The task is to find, among 13 crystals that contain potassium, one with a density of 4.36 g/cm³ (within 0.10 g/cm³). Candidates are calculated one by one using PBE in the unnamed plane-wave code.

The table below gives the mean atomic mass of each candidate, which is known beforehand.

| candidate | structure | mean atomic mass (u) |
|---|---|---|
| KGe3Pb | Pm-3m | 93 |
| KCr | CsCl type | 46 |
| K2Ge | P6/mmm | 50 |
| K3LuN2 | P6/mmm | 53 |
| K3C2 | P4/mbm | 28 |
| KH | P6_3/mmc | 20 |
| K2Be2Pt | P4/mmm | 58 |
| K3Ge | P4/mmm | 47 |
| K2NaBCl6 | P4/mmm | 32 |
| K2ZrO2 | Immm | 40 |
| KF | I4/mmm | 29 |
| KOs3 | Fm-3m | 152 |
| KHfAs | P4/mmm | 98 |

In earlier results for crystals that contain potassium, the density was mostly higher where the mean atomic mass was higher. This helps decide which candidate to try.

We start with K2Be2Pt and get 3.59 g/cm³.

The value falls short, so we pick KGe3Pb, with a higher mean atomic mass of 93 u. Its result is 4.37 g/cm³.

That matches 4.36 g/cm³ within the tolerance, so this is our crystal.